**Finding the biaxial strain in the (001) plane that gives Al2SiO5 (Pnnm) a prescribed mean nearest-neighbour distance**

The mean nearest-neighbour distance of Al2SiO5 (Pnnm) is to be brought to 1.713 Å, with a tolerance of 0.001 Å, by varying the biaxial strain in the (001) plane. All values are obtained from MACE-MPA-0 calculations in MACE. Calculations can be carried out at the following settings only: -2.25, -1.5, -0.75 and 0 %.

A starting value of 1.705 Å is obtained at -2.25 %.

It is known that stretching a crystal usually moves its atoms apart. With the current value too low, the setting is therefore moved to -1.5 %, and 1.709 Å is obtained.

A straight line through the last two runs reaches the target at about -0.75 %. The nearest available setting is -0.75 %, which gives 1.713 Å.

The target of 1.713 Å is thus met within the tolerance, and the search is complete after three runs.